For CdPbSeS (R3m), which strain along [0001] under uniaxial stress gives a volume per atom of 23.999 Å³, within 0.010 Å³? Each run is a PBEsol calculation in ABINIT. The calculations can be done at -2, -1, 0, +1 and +2 % and at no other setting.

A first calculation at -1 % yields 23.782 Å³.
Because stretching a crystal usually gives it more volume and the current value is too low, the next setting to try is +1 %. This yields 23.928 Å³.
From the last two runs, a straight line puts the target at about +2.0 %. At +2 % the value is 24.002 Å³.
That meets the tolerance, and the search stops after three runs.